Finding the strain along [001] under uniaxial stress that gives Nb2Co2SiGe (P-4m2) a chosen transverse strain

At which strain along [001] under uniaxial stress does the transverse strain of Nb2Co2SiGe (P-4m2) reach −0.289 %, within 0.060 %? Calculations with r2SCAN in VASP answer this. Calculations are available only at the following settings: -2.4, -1.2, +1.2 and +2.4 %.

A first run at +2.4 % yields −0.610 %. The value so far is too low. Since a crystal that is stretched in one direction usually shrinks across it, the next setting should lie on the side this indicates, so we try −1.2 %. It gives 0.317 %. If we draw a straight line through the last two results, it meets the target near +1.2 %. We run at +1.2 %, the closest setting available, and obtain −0.309 %. With this, the target of −0.289 % is met within the tolerance, and the search is complete.